## Setting the phonon-limited electron mobility at 300 K of AlH3 (R-3c) through the choice of biaxial strain in the (0001) plane

Using Quantum ESPRESSO with PBEsol, we change the biaxial strain in the (0001) plane for AlH3 (R-3c) until its phonon-limited electron mobility at 300 K lies within 2.00 cm²/(V s) of 659.92 cm²/(V s). Mobilities combine HSE06 bands (VASP) with GGA electron–phonon couplings (Quantum ESPRESSO). You can run the calculation at -0.75, 0, +0.75 and +1.5 %, but at no other setting.

The first run, at −0.75 %, gives 641.59 cm²/(V s).

With the starting setting at one end of the range giving too low a value, all remaining candidates lie on one side. Running +0.75 % gives 672.90 cm²/(V s).

The linear estimate from the last two runs is about +0.13 %, so the next run is at 0 %, the closest available setting: 660.47 cm²/(V s).

That meets the target 659.92 cm²/(V s) within the tolerance. Search complete after three runs.